## Worked exercise: setting the minimum direct gap of MgO (rock salt) through the biaxial strain in the (111) plane

For MgO (rock salt), the question was which biaxial strain in the (111) plane would bring the minimum direct gap to 7.28 eV, within 0.05 eV. Runs with G0W0@PBE in VASP were made to settle it. Before these calculations, the crystal structures had been relaxed with PBE. Runs could be carried out only at -2.4, -1.2, 0, +1.2 and +2.4 %, so the search was restricted to these settings.

We began at 0 % and obtained 6.90 eV.

Too low, but one run alone did not reveal which way to move. A run at +2.4 % followed and gave 6.26 eV.

Drawing a straight line through the last two results, we estimated the target at about -1.4 %. We ran at -1.2 %, the nearest available setting, and obtained 7.10 eV.

According to a straight line through the two latest points, the target lay near -2.0 %. A run at -2.4 %, as close to this as possible, gave 7.28 eV.

The value was within the tolerance of the target, which ended the search.